Finding a crystal with a given maximum zone-centre phonon frequency without LO shift among crystals of space group P-43m

We search 9 crystals of space group P-43m for a crystal whose maximum zone-centre phonon frequency without LO shift is 316 cm⁻¹ to within 10 cm⁻¹. Each candidate is calculated separately with PBE, using VASP.

The following table lists the candidates together with their known mean atomic mass.

```
candidate	mean atomic mass (u)
SiSn3C4	54.0
Si7Ge	33.7
NbAg3Se4	91.6
Ga4AsP3	55.8
Al4P3N	26.9
Al3InP4	40.0
Zn4TeSe3	78.3
SrLi3GaTe4	76.5
Na3SrYSe4	62.4
```

For crystals of space group P-43m, earlier results suggest that the maximum zone-centre phonon frequency without LO shift is mostly lower where the mean atomic mass is higher. We use this as a guide.

First, Si7Ge is calculated, with a result of 490 cm⁻¹. The result lies above the target, so we pick Ga4AsP3, whose mean atomic mass of 55.8 u is higher. Its result is 338 cm⁻¹. We next take Na3SrYSe4, whose mean atomic mass of 62.4 u is closest to the linear estimate of 59.0 u from the last two results. It gives 230 cm⁻¹. After three runs, we stop the search without having found the crystal we were looking for. The rule we followed, together with the values obtained so far, places the wanted mean atomic mass between 55.8 u and 62.4 u. No candidate left on the list lies in that interval. The nearest value we obtained was 338 cm⁻¹, for Ga4AsP3.